**Target density of ZnTe (wurtzite) and the corresponding biaxial strain in the (0001) plane**

Calculations with Stillinger-Weber in LAMMPS were used to find the biaxial strain in the (0001) plane at which ZnTe (wurtzite) attains a density of 5.72 g/cm³, within 0.01 g/cm³. Calculations can be performed only at the following settings: -1.2, 0, +1.2 and +2.4 %.

The first run, at 0 %, gave 5.64 g/cm³. The result up to this point was too low. This, together with the fact that stretching a crystal usually lowers its density, led to -1.2 % being calculated next, and 5.72 g/cm³ was obtained. This lies within the tolerance, and the search was ended after two runs.